Selecting one of the crystals that contain lithium by its minimum direct gap

This section describes how I searched 11 crystals that contain lithium for a minimum direct gap of 3.193 eV (within 0.200 eV), computing the minimum direct gap for each candidate in turn with PBE+D3(BJ) in CP2K 2026.2.

Earlier calculations provide the formation energy for each candidate, as listed in the following table.

| candidate | formation energy (eV/atom) |
|---|---|
| LiSbO2 (R-3m) | -1.257 |
| LiAgTe (half-Heusler) | -0.516 |
| LiAgS (half-Heusler) | -0.747 |
| K3LiGe4 (Pnma) | -0.281 |
| Li3SI (R3) | -1.426 |
| LiAlBr2Cl2 (Cm) | -1.620 |
| Li2HN (R3m) | -0.523 |
| Li2HClO (Pnma) | -1.730 |
| NaLiCl2 (R-3m) | -1.989 |
| LiBiH4O4 (P2/m) | -1.169 |
| LiAlS2 (R3m) | -1.261 |

Earlier results for crystals that contain lithium show that those with a higher formation energy mostly have a smaller minimum direct gap. I used this to guide the choice of the next candidate.

Starting with LiAgS, I obtain 0.597 eV. Since the result falls short of the target, the next candidate has a lower formation energy. I took LiAlBr2Cl2 (-1.620 eV/atom) and obtained 3.207 eV. With this result, the crystal meets the target value 3.193 eV, and no further candidates were needed.